We seek the biaxial strain in the (001) plane at which the density of NbW2 (I4/mmm) reaches 15.069 g/cm³ within 0.030 g/cm³, using calculations with PET-MAD-S 1.6 in UPET. Runs exist for -1.6, -0.8, 0, +0.8 and +1.6 % and for no other setting.

At +0.8 %, the first run yields 15.184 g/cm³. Because stretching a crystal usually lowers its density, a value that is too high calls for +1.6 %. This gives 15.050 g/cm³. This meets the target within tolerance, which ends the search.